The mean nearest-neighbour distance of NaCd (Pmmn) should reach 3.099 Å within 0.004 Å. The strain along [100] under uniaxial stress is varied to find the point. Method: PBEsol, program: VASP. The available settings are -2.4, -1.2, 0, +1.2 and +2.4 %. No others can be run.

At 0 %, the first calculation gives 3.137 Å.
Stretching a crystal usually moves its atoms apart. The value so far is too high. So -1.2 % is tried next. It gives 3.100 Å.
The value is within the tolerance. The target was 3.099 Å. Runs made: two runs.